We screened 14 crystals that contain tin for an effective hole mass of 1.447 mₑ, within 0.100 mₑ, by calculating one candidate at a time with rVV10 in VASP 6.6.1. The minimum direct gap of each candidate, known from earlier calculations, is listed below.

| candidate | minimum direct gap (eV) |
|---|---|
| GeSnF4 (P2_1) | 4.021 |
| SnO (Pmn2_1) | 2.057 |
| CdSnO2 (P4/nmm) | 1.371 |
| CdSnO2 (P4mm) | 1.192 |
| PtSn2Se3S3 (Cm) | 0.928 |
| SnO (Cmce) | 1.626 |
| Sn2SeS (Pmn2_1) | 0.957 |
| Ge4SnTe4S (R3m) | 0.748 |
| GeSnO2 (P4mm) | 2.083 |
| Pt2Sn2Se5S3 (Pm) | 0.927 |
| BaSnO2 (Cmc2_1) | 1.332 |
| GeSnS2 (Pmc2_1) | 1.332 |
| Si2SnO6 (C2) | 3.111 |
| ZrSn3S8 (P-3m1) | 1.369 |

The selection relied on a trend observed earlier for crystals that contain tin: where the minimum direct gap was larger, the effective hole mass was mostly larger as well. We began with PtSn2Se3S3, which gave 0.362 mₑ. As the result was too low, GeSnO2 followed, with a larger minimum direct gap of 2.083 eV. It gave 1.134 mₑ. This result was too low, so a crystal with a larger minimum direct gap was taken next: Si2SnO6, with 3.111 eV, gave 2.900 mₑ. The search terminated after three runs without identifying the wanted crystal. Its minimum direct gap was constrained by the results and the guiding rule to lie between 2.083 eV and 3.111 eV, yet the untried candidates all lay outside this range. The result closest to it was 1.134 mₑ, obtained for GeSnO2.